Search over share of Sc replaced by Y for ScAlInN3 (P3m1). Goal: volume per atom 10.8 Å³ ± 0.1 Å³. Each run uses SevenNet-0+D3(BJ) in SevenNet. Runs are available only at 0, 25, 50, 75 and 100 %.

The search begins at 25 %, with a result of 11.1 Å³.
Too high. With one run the direction is unknown, so a second run is made at 0 %: 10.8 Å³.
The target was 10.8 Å³. This result is within tolerance, and the search stops here.